The aim is to find the share of P replaced by As for which CsZnBP2O8 (P-1) has a volume per atom of 14.572 Å³, with a tolerance of 0.050 Å³. Each run is a calculation with LDA in VASP. Keep in mind that runs exist for 0, 25, 50, 75 and 100 % only.

Starting at 0 %, we obtain 13.635 Å³. With the first run at the edge of the range and its value too low, there is just one direction left. We continue with 50 % and obtain 14.125 Å³.

A linear estimate from the last two runs puts the target near 96 %. We use the closest available setting, 100 %, and get 14.574 Å³. Since this is within the tolerance, the search is complete.